The share of Al replaced by In giving a band gap of 2.1 eV ± 0.3 eV for AlN (rock salt) is sought. Runs are made with r2SCAN+D3(BJ) in VASP. Only the settings 0, 25, 50, 75 and 100 % are available for calculation.

The first run is made at 0 %. Result: 5.7 eV. 25 % was chosen next, because the first run, made at one end of the range, had given a value that was too high and left settings on only one side. It gave 2.8 eV. Not far enough yet. The next run is at 75 %: 1.1 eV. The linear estimate is about 46 %. Nearest setting: 50 %. Result: 2.0 eV. This is within the tolerance, and the search ends.

All runs are collected below in the order performed.

```
share replaced (%)  band gap (eV)
0                             5.7
25                            2.8
75                            1.1
50                            2.0
```